Using PBE0@PBE in GPAW 26.7.0, we went through 12 crystals that contain cadmium one candidate at a time, looking for one with a band gap of 2.62 eV, within 0.09 eV. The crystal structures had been relaxed with r2SCAN before these calculations.

The mean atomic mass of each candidate is already available, as the following table shows.

```
candidate,mean atomic mass (u)
CdSe (zinc blende),96
KCdF3 (cubic perovskite),42
CdGe2SnN4 (Cm),54
BaCd2P2 (P-3m1),85
Zn3CdO4 (Amm2),47
ZnCdSe2 (Cm),84
Al2CdSO3 (R-3m),35
CdP2 (I4_122),58
MgCdHgSe3 (P3m1),96
Cd2HgTe2S (Imm2),119
MgCd4HgSe4S2 (Cm),88
Cd4Te2SeS (Pm),102
```

We are guided by earlier results for crystals that contain cadmium, in which a higher mean atomic mass mostly came with a smaller band gap.

1. Calculating CdP2 first, we find a band gap of 1.95 eV.
2. Being below the target, this calls for a candidate with a lower mean atomic mass. KCdF3, at 42 u, gives 5.84 eV.
3. Drawing a straight line through the last two points, we expect the target at a mean atomic mass of roughly 55 u. CdGe2SnN4, at 54 u, is the nearest of those remaining and gives 1.38 eV.
4. A linear estimate from the two latest results points to a mean atomic mass around 51 u, and Zn3CdO4 (47 u) is the nearest candidate still left. It gives 2.67 eV.

That result lies within the tolerance, which makes this crystal the one sought. The search took four runs in total.